**Searching among crystals of the NiAs type that contain selenium for a target density**

For a set of 9 crystals of the NiAs type that contain selenium, the task is to find one with a density of 4.973 g/cm³, within 0.090 g/cm³. Candidates are calculated one by one with rev-vdW-DF2 in VASP 6.6.1. The mean atomic mass is already known for each candidate and is listed in the table below.

```json
[
  {"candidate": "BeSe", "mean atomic mass (u)": 43.99},
  {"candidate": "TiSe", "mean atomic mass (u)": 63.42},
  {"candidate": "CdSe", "mean atomic mass (u)": 95.69},
  {"candidate": "GeSe", "mean atomic mass (u)": 75.80},
  {"candidate": "GaSe", "mean atomic mass (u)": 74.35},
  {"candidate": "FeSe", "mean atomic mass (u)": 67.41},
  {"candidate": "SnSe", "mean atomic mass (u)": 98.84},
  {"candidate": "ScSe", "mean atomic mass (u)": 61.96},
  {"candidate": "PbSe", "mean atomic mass (u)": 143.09}
]
```

Among crystals of the NiAs type that contain selenium, a higher mean atomic mass has mostly come with a higher density in earlier results. The search used this to decide which candidate to try. Starting with GeSe, the calculated density is 5.485 g/cm³. The result is above the target, so we choose a crystal with a lower mean atomic mass, namely TiSe (63.42 u). It gives 6.191 g/cm³. The result of TiSe goes against the rule of thumb and lies further from the target, so the mean atomic mass does not explain everything. The search continues. Since the value is too high, the next candidate is BeSe, with a lower mean atomic mass of 43.99 u. Its result is 4.927 g/cm³. The calculation for BeSe gives 4.927 g/cm³, which meets the target of 4.973 g/cm³. In total, three runs were needed.